The aim is to find the strain along [001] under uniaxial stress that gives Nb2O5 (C2/m) a volume per atom of 13.63 Å³, to within 0.01 Å³. Runs with PBEsol in the unnamed code settle the question. Runs are available only at the following settings: -3, -2, -1 and 0 %.

The search starts at 0 %, which gives 13.90 Å³.

The value so far is too high. Since stretching a crystal usually gives it more volume, the next setting to try is -1 %, and it gives 13.81 Å³.

A linear estimate based on the last two runs suggests -3.0 %. Since -3 % is the nearest setting available, that is where the next run goes. It gives 13.63 Å³.

The result lies within the tolerance, and the search is finished.